Looking for the right minimum direct gap among crystals of three elements

Which of 14 crystals of three elements has a minimum direct gap of 1.363 eV, within 0.100 eV? We calculate the minimum direct gap with rev-vdW-DF2 in CP2K, one candidate at a time. The crystal structures had been relaxed with PBE before these calculations.

The table below lists the mean atomic mass of each candidate, which is already known.

| candidate | mean atomic mass (u) |
|---|---|
| InPS3 (Immm) | 48.39 |
| ZrTiO4 (Cmmm) | 33.85 |
| Ga2InN3 (R3) | 49.38 |
| LiPS3 (C2/m) | 26.82 |
| ScGaN2 (Pna2_1) | 35.67 |
| Na3AsS4 (P-42_1c) | 34.02 |
| KSbSe2 (P2/c) | 79.70 |
| AgAuSe (Cmme) | 127.94 |
| SiGe3O8 (C2/m) | 31.16 |
| ZrHfO4 (Pc) | 55.62 |
| LiNbO3 (R-3c) | 29.57 |
| LiNbO3 (R-3) | 29.57 |
| Zn4CdSe5 (R3m) | 76.88 |
| LiAuO (I4/mmm) | 73.30 |

We pick candidates with one trend in mind. In earlier results for crystals of three elements, a higher mean atomic mass mostly came with a smaller minimum direct gap.

The first candidate is ZrTiO4, and its minimum direct gap comes out as 2.141 eV. Since we are above the target, we move to a higher mean atomic mass and try ZrHfO4, with a mean atomic mass of 55.62 u. This gives 4.305 eV. Unexpectedly, ZrHfO4 lands further from the target than before. The mean atomic mass alone does not decide the result. We keep searching. Since we are above the target, we move to a higher mean atomic mass and try AgAuSe, with a mean atomic mass of 127.94 u. This gives 1.338 eV. That meets the target of 1.363 eV within the tolerance, so this is the crystal we wanted.